Using UPET with PET-MAD-S 1.6, we vary the biaxial strain in the (0001) plane for La2O3 (P-3m1) until its volume per atom comes to 16.00 Å³, within 0.02 Å³. We can run the calculation at -3, -2, -1 and 0 %, but not at any other setting.

We start at 0 % and obtain 16.30 Å³.

The value so far is too high. Since stretching a crystal usually gives it more volume, the next run moves to −2 %. It gives 16.00 Å³. This is within the tolerance, so the search stops here.